Target maximum zone-centre phonon frequency without LO shift: 274.87 cm⁻¹, within 20.00 cm⁻¹. Candidates: 12 crystals of space group C2/c. Calculated one by one, SevenNet-0, SevenNet. Below is the volume per atom for every candidate, taken from earlier calculations.

```
candidate  volume per atom (Å³)
LaNbSe4                    27.4
ZnCdSi2O6                  11.8
MgTiO3                     11.9
GaAuO3                     12.7
Fe4B3                       8.6
KMnS2                      25.0
InAuO3                     14.2
VNiPt                      13.0
Sr2TeO5                    14.8
Co4B3                       8.3
LiAuS2                     19.6
AlAuO3                     11.6
```

Earlier results on crystals of space group C2/c: as the volume per atom rises, the maximum zone-centre phonon frequency without LO shift mostly falls. A larger volume per atom usually means a lower maximum zone-centre phonon frequency without LO shift. This guides which candidate to try. First candidate: Fe4B3. Maximum zone-centre phonon frequency without LO shift: 751.87 cm⁻¹. The value is too high. With a larger volume per atom of 19.6 Å³, LiAuS2 is next and gives 335.08 cm⁻¹. Over target, so larger volume per atom next. Candidate KMnS2, volume per atom 25.0 Å³. Result: 441.63 cm⁻¹. KMnS2 moved away from the target, against the rule of thumb. So volume per atom is not all that counts. Search continues. Over target, so larger volume per atom next. Candidate LaNbSe4, volume per atom 27.4 Å³. Result: 261.59 cm⁻¹. So this crystal meets the target of 274.87 cm⁻¹. Search finished after four runs.